# Matching a target volume per atom in TiTaAl4 (Amm2) by varying the strain along [010] under uniaxial stress

The task is set for TiTaAl4 (Amm2). At which strain along [010] under uniaxial stress does its volume per atom come to 15.66 Å³, within 0.01 Å³? Calculations with PBEsol in the unnamed code are used to answer this. Only the settings -3, -2, -1 and 0 % are available for runs.

First, -3 % is tried. It gives 15.46 Å³. -2 % is chosen next. The reason is that the current value is too low and stretching a crystal usually gives it more volume. The run at -2 % gives 15.52 Å³.

A straight line through the last two results points to about +0.3 %. The closest available setting, 0 %, gives 15.66 Å³. With this, the tolerance is met after three runs. No further runs are made.